**Finding the share of Zn replaced by Cd that gives ZnSe (zinc blende) a chosen mean nearest-neighbour distance**

The question is which share of Zn replaced by Cd brings the mean nearest-neighbour distance of ZnSe (zinc blende) to 2.52 Å, within 0.01 Å. Calculations with PET-OMAD-S in UPET answer it. Runs are possible only at 0, 25, 50, 75 and 100 %.

First setting: 100 %. Result: 2.63 Å. The first setting lay at the edge of the range. The resulting value was too high. The search could only continue in one direction. It continued with 50 %. The value there is 2.50 Å. One result is above the target, the other below: at 50 % and 100 %. The next run, at 75 %, lies between them. It yields 2.52 Å. This is within the tolerance. The search ends.